To find the biaxial strain in the (110) plane at which the in-plane stress of Ba2ZrPbO6 (P4/mmm) is 1.29 GPa, within 0.30 GPa, I ran a series of calculations with PET-OMat-S in UPET 0.3.1. The settings open to us are -1, -0.5, +0.5 and +1 %, and no other values can be run.

I started at +1 % and got 2.45 GPa.

Since the value was too high and more stretching needs more tensile stress, the sensible next step was −0.5 %. It gave −1.35 GPa.

A straight line through the last two runs reaches the target at about +0.54 %, and the nearest setting available is +0.5 %, which gave 1.26 GPa.

Since this lies within the tolerance, the search was complete after three runs.